The search covers 8 sheets that contain selenium and stops at one whose electron affinity is 4.011 eV, within 0.040 eV. Calculations use r2SCAN in GPAW, one candidate per run. A prior relaxation with PBE+D3(BJ) provided the crystal structures for these calculations. The following table lists the band gap for each candidate, taken from earlier calculations.

| candidate | form | band gap (eV) |
|---|---|---|
| MoSe2 | turned 180°, Se over Mo | 1.226 |
| Hf3Te2SeS3 | single layer | 0.392 |
| HfSn3Se8 | single layer | 0.327 |
| GaSe | single layer | 2.565 |
| InSe | parallel, Se over Se | 1.608 |
| MoSeS | 2 layers | 0.947 |
| Bi2Te2Se | turned 180°, Te over Te | 0.975 |
| Al2SeS | 2 layers | 1.974 |

Among sheets that contain selenium, a larger band gap mostly goes with a smaller electron affinity, according to earlier results. This guides the choice of candidates.

For Bi2Te2Se, the first candidate, the result is 4.390 eV. Too high. The next candidate, MoSe2, has a larger band gap of 1.226 eV and gives 4.035 eV. That is within the tolerance, which ends the search with this crystal.